I tried to identify which of 9 crystals that contain lead has a maximum zone-centre phonon frequency without LO shift matching 140 cm⁻¹ within 30 cm⁻¹. For this I ran LDA calculations in SIESTA 5.4.2, one candidate at a time. For each candidate, the mean nearest-neighbour distance is known from earlier calculations, as shown in the following table.

```
candidate  structure  mean nearest-neighbour distance (Å)
HgPbS2          R-3m                               2.7755
SiPbTeC          R3m                               2.1366
GeSn3Pb4          P2                               2.7807
SnPbP2           R3m                               2.5539
CdPbS2          R-3m                               2.7550
TaPb2BiO6      Fm-3m                               2.1944
PbBi            R-3m                               3.1803
ZnPbS2          R-3m                               2.6383
Pb8Se7S         Pmmm                               3.0117
```

For crystals that contain lead, earlier results suggest that the maximum zone-centre phonon frequency without LO shift is mostly lower when the mean nearest-neighbour distance is larger. I used this rule to pick candidates.

1. For TaPb2BiO6, the first candidate, I got a maximum zone-centre phonon frequency without LO shift of 863 cm⁻¹.
2. To bring the result down, I went to Pb8Se7S, which has a larger mean nearest-neighbour distance (3.0117 Å). Its result was 186 cm⁻¹.
3. The straight line through the two most recent results meets the target at a mean nearest-neighbour distance of about 3.0672 Å. The nearest candidate still left was PbBi (3.1803 Å), which gave 79 cm⁻¹.

In the end, the search gave no crystal in the range I needed. My results and the search rule placed the wanted mean nearest-neighbour distance between 3.0117 Å and 3.1803 Å, and none of the candidates still open to me has a value there. The nearest result I obtained belongs to Pb8Se7S, with 186 cm⁻¹.